The aim is to find the biaxial strain in the (001) plane at which TiFe2Sn (Heusler) has a maximum zone-centre phonon frequency without LO shift of 263 cm⁻¹, within 1 cm⁻¹. Each run is a PET-OMat-S calculation in UPET. A run can be set up at -2.4, -1.6, -0.8 and 0 %, but not at any other setting.

At 0 %, the first value is 254 cm⁻¹. The first result, from a setting at the edge of the range, falls short of the target. What is left lies on one side of that setting. The run with −1.6 % follows, and its result is 270 cm⁻¹. A straight line through the last two points crosses the target at about −0.90 %. Of the available settings, −0.8 % is nearest. It gives 262 cm⁻¹. That lies within the tolerance around the target of 263 cm⁻¹. The search stops here.